Calculations with PET-OMat-S+D3(BJ) in UPET are used to determine the pressure at which B2PN (P-6m2) has a volume per atom of 12.492 Å³, to within 0.060 Å³. Calculations are available only at the following settings: 0, 1, 2 and 4 GPa.

The first run, at 0 GPa, gives 12.940 Å³. The current value is too high, and the physics offers a clear guide here: pressure lowers the volume per atom. Following this, the search turns to 1 GPa, where the value is 12.483 Å³. The value falls within the tolerance, and the search stops here, having used two runs. To reach exactly 12.492 Å³, an interpolation between the runs suggests a setting of about 0.98 GPa.